### A survey of crystals that contain indium in pursuit of a target band gap

Here, 14 crystals that contain indium are candidates for a band gap of 1.259 eV, with a tolerance of 0.070 eV. Their band gaps are calculated singly with r2SCAN, run in VASP, until one fits.

Each candidate's volume per atom is known from earlier work of this kind and is shown in the following table.

| candidate | structure | volume per atom (Å³) |
|---|---|---|
| AlInO2 | R-3m | 11.54 |
| In3B2As3P2 | R3m | 21.33 |
| Y2AlInN4 | P-4m2 | 14.93 |
| Al3InAsP3 | Cm | 22.26 |
| Y3AlGaIn3N8 | Cm | 12.62 |
| InPbS2 | P4/mmm | 24.73 |
| Y3GaIn2N6 | P4mm | 13.34 |
| Y2ScInN4 | P2/m | 13.36 |
| In2CuAuTe2Se2 | C2 | 28.86 |
| Sc2GaInN4 | Cm | 11.31 |
| InCd2Ag | F-43m | 21.53 |
| Al2In2BP5 | Cm | 20.30 |
| LiInO2 | I4_1/amd | 10.90 |
| AlGa6InSb8 | F-43m | 29.72 |

Earlier results for crystals that contain indium show that those with a larger volume per atom mostly have a smaller band gap, and this guides the choice among the candidates.

Beginning with Al2In2BP5, the band gap is found to be 1.038 eV. The result falls short of the target, and the search turns to a smaller volume per atom. The choice is Y2AlInN4, at 14.93 Å³, which yields 0.537 eV. Despite its volume per atom, Y2AlInN4 leaves the value further from the target than before. The guide is imperfect, and the search goes on from here. Since the value is too low, the next candidate should have a smaller volume per atom. LiInO2, with 10.90 Å³, gives 2.558 eV. Linear estimation gives a volume per atom of about 13.49 Å³ for the target. Among the candidates left, Y2ScInN4 lies nearest at 13.36 Å³, and its result is 1.211 eV. That matches the target of 1.259 eV, so this crystal is the one being looked for.